Selecting among crystals that contain titanium by Young's modulus

Goal: a Young's modulus of 352 GPa, within 10 GPa, among 13 crystals that contain titanium. Candidates are run singly with PET-MAD-S 1.6 in UPET 0.3.1. The formation energy of each candidate is known from earlier calculations and is listed below.

| candidate | structure | formation energy (eV/atom) |
|---|---|---|
| TiSi2Ge4Sn | P-42m | 0.183 |
| Ti2PtIrSi4 | Pm | -0.524 |
| Ti4PdPt3Si4 | P-43m | -0.942 |
| Zr2Ti3N5 | C2/m | -1.928 |
| TiPt3Si3Ge | Pm | -0.559 |
| Hf3TiAl2C2 | P-6m2 | -0.786 |
| Ti2NbSi2Ge | P2/m | -0.449 |
| ZrTi2N3 | Immm | -1.933 |
| TiAl4Cu | I4/mmm | 0.019 |
| Ti4Ta2WMoSi8 | Amm2 | -0.330 |
| Ti3Ru | Cmcm | -0.417 |
| HfTiIr2Si4 | Pm | -0.518 |
| TiMo3N4 | P2/m | -0.836 |

In earlier results for crystals that contain titanium, the formation energy and the Young's modulus mostly move in opposite directions. A candidate with a higher formation energy is therefore expected to have a lower Young's modulus.

Starting with TiSi2Ge4Sn, the calculated Young's modulus is 59 GPa.

The value is too low. Zr2Ti3N5, whose formation energy is lower at -1.928 eV/atom, gives 355 GPa.

That meets the target within the tolerance. This crystal is the one sought, and the search ends here.